The aim of this search is to find which of 8 crystals that contain zirconium has a formation energy of −0.5031 eV/atom, within 0.0900 eV/atom. The formation energy is calculated with PBE in CP2K 2026.2 for one candidate at a time. The mean nearest-neighbour distance of each candidate, known from earlier calculations, is listed in the table below.

| candidate | mean nearest-neighbour distance (Å) |
|---|---|
| Zr4Hf3Si (Pmm2) | 3.007 |
| ZrGe3O8 (P2/c) | 1.934 |
| ZrCo6SiGe5 (P-6m2) | 2.431 |
| Zr2NbVSi4 (Pmmm) | 2.651 |
| Zr2Pb3O7 (I4/mmm) | 2.216 |
| ZrHf2NbS8 (P-4m2) | 2.528 |
| ZrHfGe2O8 (I-4m2) | 1.831 |
| ZrSi2GeO8 (P3) | 1.668 |

Among crystals that contain zirconium, earlier results show that those with a larger mean nearest-neighbour distance mostly also have a higher formation energy. This trend guided the choice of candidates.

The first candidate is ZrGe3O8, and its formation energy comes out as −1.8514 eV/atom.

With the result too low, ZrHf2NbS8 is chosen next for its larger mean nearest-neighbour distance of 2.528 Å. It gives −1.1779 eV/atom.

As this is below the target, the next candidate is Zr2NbVSi4, whose mean nearest-neighbour distance of 2.651 Å is larger. Its calculation yields −0.3812 eV/atom.

At this point the search comes to an end without a match. Taken together, the results so far and the rule that guided the search place the wanted crystal at a mean nearest-neighbour distance between 2.528 Å and 2.651 Å, yet none of the candidates not yet tried falls in that interval. The closest result was that of Zr2NbVSi4, at −0.3812 eV/atom.